We want to find which of 14 crystals that contain yttrium has a band gap of 3.85 eV, within 0.20 eV. We calculate the band gap for one candidate at a time with HSE06 in the unnamed code.

Earlier calculations give the volume per atom of each candidate, as listed below.

| candidate | structure | volume per atom (Å³) |
|---|---|---|
| Y7ScO12 | Pm | 12.6 |
| YCuO2 | R-3m | 15.3 |
| Y3Zn2Ag | P4/mmm | 23.4 |
| Y3N2 | R-3m | 18.4 |
| YInO3 | R3c | 13.5 |
| SrYFe2O5 | P4/mmm | 12.4 |
| Y2O3 | R-3c | 14.5 |
| Y3CuN | Pm-3m | 21.4 |
| Ba2YTaO6 | C2/m | 15.0 |
| Y3AlO | Pm-3m | 20.9 |
| YVO4 | I4_1/a | 11.7 |
| Y3ZnN | Pm-3m | 21.8 |
| Y2O3 | P-3m1 | 13.4 |
| Y4Cu4Se3SO4 | I4mm | 16.2 |

Earlier results for crystals that contain yttrium show that those with a larger volume per atom mostly have a smaller band gap. I use this to guide the choice.

We start with YVO4, whose band gap comes out at 4.53 eV. To bring the result down, we look for a crystal with a larger volume per atom. Y7ScO12, at 12.6 Å³, gives 4.37 eV. We fit a straight line to the last two results and obtain a volume per atom of about 15.5 Å³ for the target. The closest remaining candidate, YCuO2 with 15.3 Å³, gives 3.93 eV. The search stops here, after three runs, because this crystal meets the target closely enough.